For HfTi3O8 (Immm), the aim is a formation energy of −2.0159 eV/atom, within 0.0500 eV/atom, by adjusting the share of Ti replaced by Sn. Each run is calculated with PBE in Quantum ESPRESSO 7.5. Calculations are available only at 0, 33.3, 66.7 and 100 %.

A first calculation at 0 % gives −3.1141 eV/atom.

The first run, at the extreme end of the available settings, gives a value below the target, so only the settings on one side remain. The next is 66.7 %, which gives −2.3616 eV/atom.

A linear estimate from the last two runs puts the target near 97 %. The closest setting available is 100 %, which gives −2.0244 eV/atom.

This is close enough to the target, and three runs suffice.

In order of execution, the runs are as follows.

| share replaced (%) | formation energy (eV/atom) |
|---|---|
| 0 | −3.1141 |
| 66.7 | −2.3616 |
| 100 | −2.0244 |